I ask at which biaxial strain in the (001) plane the density of LiAl2Rh (Heusler) reaches 5.038 g/cm³, within 0.005 g/cm³, and answer it with PBEsol calculations in SIESTA. The available settings are limited to -1, 0, +1 and +2 %. No other settings can be run.

The first run, at +1 %, gives 4.998 g/cm³. So far the result is too low. It is known that stretching a crystal usually lowers its density. This points me to -1 %, and that run gives 5.067 g/cm³. Drawing a straight line through the two latest results, I expect the target at roughly -0.2 %. The nearest setting I can use is 0 %. It gives 5.036 g/cm³. The result falls inside the tolerance, and I stop the search at this point.